## Which of the films that contain silicon has the required ionisation energy

The aim is to find, among 12 films that contain silicon, one with an ionisation energy of 5.28 eV to within 0.09 eV. Each candidate was calculated in turn with PBEsol in GPAW.

For each candidate, the mean nearest-neighbour distance from earlier calculations is as follows:

```
candidate        crystal structure                               film  mean nearest-neighbour distance (Å)
Si3C(100)                   Pmn2_1                             10.0 Å                               1.8643
Si3F(111)                        –    9 Å, H-capped, F at the surface                               1.9885
NaSi2(001)                  P4_132                              6.4 Å                               2.5515
SiN2(001)                     Pa-3                             11.1 Å                               1.5940
CsRbSiI5Br(010)               Imm2                             11.9 Å                               2.8648
Si2Ge3C(11-20)                P3m1                              7.4 Å                               2.1483
SiO2(101)                   rutile                             11.3 Å                               1.7151
Si7C(11-20)                   P3m1                              7.3 Å                               2.1476
ZnSiN2(11-20)                  R3m                              6.1 Å                               1.7528
Si2GeC(100)                 Pmn2_1                              6.6 Å                               1.9803
SiGeO4(001)                     C2                             12.7 Å                               1.6582
SiGe3Br(010)                     –  13 Å, H-capped, Br at the surface                               2.3699
```

For films that contain silicon, earlier results show that a larger mean nearest-neighbour distance mostly goes with a lower ionisation energy. The choice of candidate follows this.

For Si3F(111), the first candidate, the ionisation energy is 6.55 eV.

Too high. A larger mean nearest-neighbour distance should help, so SiGe3Br(010) (2.3699 Å) comes next, giving 5.31 eV.

That identifies the crystal sought, and no further candidates are needed.